Which of 8 films with (010) faces has a maximum atomic spin moment of 2.767 μB, within 0.100 μB? Calculations with LDA in VASP answer this, one candidate at a time.

For each of the candidates, the density of states near the Fermi level has been determined in previous calculations. The values are as follows.

| candidate | crystal structure | film | DOS within 0.2 eV of the Fermi level (states/eV per atom) |
|---|---|---|---|
| Li3AlFeCoO6(010) | – | 8 Å, Fe at the surface | 0.403 |
| Li2CuO2(010) | Immm | 5.4 Å | 0.190 |
| MnNiP(010) | Pnma | 6.9 Å | 0.853 |
| Mn3SeS2(010) | Immm | 7.3 Å | 0.922 |
| Li3AlCoNiO6(010) | – | 8 Å, Ni at the surface | 0.325 |
| FeCoNi(010) | Imm2 | 3.5 Å | 1.617 |
| TiVO4(010) | Cmmm | 12.9 Å | 0.404 |
| FeNiB2(010) | Amm2 | 7.0 Å | 0.645 |

The candidates are chosen with a rule drawn from earlier results for films with (010) faces, in which those with a higher density of states near the Fermi level have mostly shown a larger maximum atomic spin moment.

The first candidate is Li2CuO2(010), whose maximum atomic spin moment comes out as 0.510 μB.

This is too low, so a crystal with a higher density of states near the Fermi level comes next: Mn3SeS2(010), whose density of states near the Fermi level is 0.922 states/eV per atom. It gives 3.659 μB.

On a linear estimate from the last two results, the target corresponds to a density of states near the Fermi level of roughly 0.715 states/eV per atom. The closest remaining candidate is FeNiB2(010), at 0.645 states/eV per atom, which yields 1.389 μB.

Taking the last two results as lying on a straight line, one expects the target near a density of states near the Fermi level of 0.813 states/eV per atom. We therefore calculate MnNiP(010), whose density of states near the Fermi level of 0.853 states/eV per atom is the closest left, and obtain 2.226 μB.

With the value of 2.226 μB for MnNiP(010) as the nearest result, the search has reached its end. What has been computed so far, read together with the rule that shaped the search, requires a density of states near the Fermi level between 0.853 states/eV per atom and 0.922 states/eV per atom. Among the candidates still untried, none has a density of states near the Fermi level in that range.